For ZrSO (P4/nmm), find the thickness of a film with (100) faces at which the minimum direct gap comes to 1.24 eV within 0.05 eV. Each run is a calculation with LDA in CP2K 2026.2. The crystal structures were relaxed beforehand with another method, PBE. Only the following settings are available: 3.6, 9, 14.4 and 19.9 Å.

The first run, at 3.6 Å, gives 2.10 eV. At the outermost setting the value was already too high. The remaining settings therefore all lie on one side, and 9 Å comes next, giving 1.56 eV. The last step went the right way but not far enough, so the next run is at 14.4 Å, further on. It gives 1.26 eV. That result is close enough to the target of 1.24 eV, and the search stops after three runs.